Using PBEsol in Quantum ESPRESSO, I searched for the biaxial strain in the (110) plane at which TaRuPb2O6 (P4/mmm) has a density of 10.54 g/cm³, within 0.02 g/cm³. Only the settings -2, -1, 0, +1 and +2 % are open to calculation here.

The first run, at -1 %, gives 10.44 g/cm³.

So far the value is too low. Since stretching a crystal usually lowers its density, I moved to -2 %, which gives 10.55 g/cm³.

This is within the tolerance, so I ended the search here.